## Adjustment of pressure to reach the required lattice parameter a of BeCdSi2P4 (I-4)

At which pressure does the lattice parameter a of BeCdSi2P4 (I-4) come to 5.2199 Å, within 0.0100 Å? Calculations with PBE in Quantum ESPRESSO answer this. The accessible settings are limited to 0, 4, 8, 12 and 16 GPa.

Run 1 at 16 GPa: 5.1384 Å. The current value is too low. Since pressure usually shortens the lattice parameters, the next run uses 8 GPa. It gives 5.2477 Å.

The target lies between the results at 8 GPa and 16 GPa, so the next run is at 12 GPa, between the two. It gives 5.1896 Å. The results for the adjacent settings 8 GPa and 12 GPa enclose 5.2199 Å, yet each lies outside the tolerance. The closest result belongs to 8 GPa and amounts to 5.2477 Å. Joining the two results by a straight line gives an estimate of about 9.9 GPa for the target.